# Crystals that contain indium: looking for a given density

Using PET-MAD-S 1.6 in UPET, we calculate the density of candidates from a set of 11 crystals that contain indium, one at a time, until one lies within 0.2 g/cm³ of 5.1 g/cm³. For every candidate, the mean atomic mass is known beforehand and listed here.

<table>
<tr><th>candidate</th><th>structure</th><th>mean atomic mass (u)</th></tr>
<tr><td>AlGaIn2P4</td><td>Pmm2</td><td>56.28</td></tr>
<tr><td>InBH4S</td><td>F-43m</td><td>23.10</td></tr>
<tr><td>YInB2N4</td><td>Pmmm</td><td>35.17</td></tr>
<tr><td>In3Si6N11</td><td>P4bm</td><td>33.35</td></tr>
<tr><td>AlIn3N4</td><td>R-3m</td><td>53.43</td></tr>
<tr><td>Ga2InAs2P</td><td>I-4m2</td><td>72.51</td></tr>
<tr><td>Na3InF6</td><td>P2_1/c</td><td>29.78</td></tr>
<tr><td>ScAlGaInS6</td><td>Cm</td><td>44.88</td></tr>
<tr><td>In2Au2PdSb</td><td>P-4m2</td><td>141.96</td></tr>
<tr><td>Al3InN4</td><td>P-43m</td><td>31.47</td></tr>
<tr><td>Al2GaIn3As3N3</td><td>Cm</td><td>61.24</td></tr>
</table>

For crystals that contain indium, earlier results suggest that the mean atomic mass and the density rise together: a higher mean atomic mass mostly means a higher density. The choice of candidate follows this rule.

The search begins with In2Au2PdSb. Its density is 10.5 g/cm³. The value is above the target, so we go to a lower mean atomic mass. AlGaIn2P4, with 56.28 u, gives 4.1 g/cm³. Fitting a straight line to the last two results gives a mean atomic mass of about 69.67 u. The best match left is Ga2InAs2P (72.51 u), which comes out at 5.1 g/cm³. This is the one we were looking for, found after three runs.